**Searching among films with (010) faces for a chosen ionisation energy**

The task is to find, among 12 films with (010) faces, one whose ionisation energy equals 6.178 eV to within 0.060 eV. Candidates are calculated one after another with r2SCAN, using VASP 6.6.1. All structures entered the calculations already relaxed, the relaxation having been done with PBEsol.

For each candidate, the band gap is already known from previous calculations:

| candidate | crystal structure | film | band gap (eV) |
|---|---|---|---|
| NaLiAl2O4(010) | C2/m | 7.1 Å | 3.8 |
| Pb4Te2SeS(010) | C2/m | 11.0 Å | 0.4 |
| Si2Ge2H(010) | – | 13 Å, H-capped, H at the surface | 0.7 |
| Sb4Te3Se3(010) | C2/m | 8.3 Å | 1.0 |
| In3SbAsP(010) | Imm2 | 8.7 Å | 1.0 |
| PtGeO3(010) | Cc | 5.9 Å | 0.7 |
| Al3GaSb3P(010) | Cm | 10.6 Å | 0.7 |
| SnSiO4(010) | Pc | 10.7 Å | 3.3 |
| CdHg2Te3(010) | Imm2 | 6.9 Å | 1.3 |
| ZrSiN2F2(010) | – | 7 Å, F at the surface | 3.1 |
| Ge3Sn(010) | P2_1/m | 4.1 Å, H-capped | 2.7 |
| ZnPbS2(010) | Cm | 3.7 Å | 2.9 |

Previous results for films with (010) faces reveal that the band gap and the ionisation energy tend to rise together, those with a larger band gap mostly having a higher ionisation energy. This helps to narrow the search.

1. Calculated first, CdHg2Te3(010) has an ionisation energy of 5.294 eV.
2. The last result lies below the target, which points to a crystal with a larger band gap. ZnPbS2(010), at 2.9 eV, produces 5.730 eV.
3. The result falls short of the target, and the search turns to a larger band gap. The choice is SnSiO4(010), at 3.3 eV, which yields 8.347 eV.
4. A linear estimate from the last two results gives a band gap of about 3.0 eV. ZrSiN2F2(010) is nearest among those left. Its band gap is 3.1 eV, and it gives 6.150 eV.

That matches the target of 6.178 eV, so this crystal is the one being looked for.